### Finding the biaxial strain in the (0001) plane at which MgZn3O4 (P3m1) reaches a wanted strain normal to the plane

The task is to find the biaxial strain in the (0001) plane that brings the strain normal to the plane of MgZn3O4 (P3m1) to 0.7 % within 0.1 %. I use rigid-ion Morse in LAMMPS 22 Jul 2025 for each run. Runs are only possible at -1, -0.5, +0.5 and +1 %.

The first run, at +0.5 %, gives -0.7 %. -1 % is the next setting I try, because the value is too low and a crystal that is stretched in a plane usually gets thinner across it. It yields 1.4 %.

From the last two points, a straight line gives roughly -0.50 %. The closest setting I can use is -0.5 %, and it gives 0.7 %. The result lies within the tolerance, and I end the search.

The table below lists every run I made, in the order I made them.

```
strain (%)  normal strain (%)
0.5                      -0.7
-1                        1.4
-0.5                      0.7
```